What pressure gives RbLaO2 (R-3m) the minimum direct gap we are after

You wanted to know what pressure brings the minimum direct gap of RbLaO2 (R-3m) to 3.34 eV, give or take 0.01 eV. I ran PBEsol calculations in VASP 6.6.1 to find out. I should mention that I'm limited to 0, 2.5, 5 and 7.5 GPa, and runs at any other setting aren't possible.

The first run, at 5 GPa, gave 3.18 eV. Since the result is below the target and one run says nothing about the direction, I ran a second calculation at 2.5 GPa, which came to 3.26 eV. Fitting a straight line to the last two runs points to about 0.0 GPa. The run at 0 GPa, as close to that as the settings allow, gave 3.35 eV. That falls within the tolerance, so no further runs were needed.